**Identification of a crystal with a specified electron affinity among films that contain gallium**

The following question is considered: which of 8 films that contain gallium has an electron affinity of 3.73 eV, within 0.02 eV? The electron affinity is obtained with PBE+D3 in CP2K, one candidate after another. The structures used here had previously been relaxed with PBE. From earlier calculations, the band gap is known for each of the candidates. The table below gives these values.

| candidate | crystal structure | film | band gap (eV) |
|---|---|---|---|
| GaIn2Sb3(100) | I-4m2 | 4.6 Å | 0.8 |
| Al2GaSb3(11-20) | P3m1 | 4.4 Å | 1.3 |
| GaAs(10-10) | wurtzite | 14.1 Å | 0.7 |
| GaInSb2(11-20) | R3m | 9.1 Å | 0.6 |
| GaInBi2(11-20) | P3m1 | 7.0 Å | 0.4 |
| Al2Ga2InAs5(010) | Cm | 4.1 Å | 1.7 |
| Cs2GaAgF6(110) | Fm-3m | 9.5 Å | 2.7 |
| GaIn4As3P2(100) | Imm2 | 8.5 Å | 0.9 |

For films that contain gallium, a larger band gap has mostly been found to go with a smaller electron affinity in earlier results, and the choice of the next candidate is guided accordingly.

The first candidate is GaInBi2(11-20), for which an electron affinity of 4.12 eV is obtained. A crystal with a larger band gap is needed because the last value is too high. The choice falls on Al2GaSb3(11-20) (band gap 1.3 eV), which gives 3.72 eV. This crystal is therefore the one that was sought, and the search ends.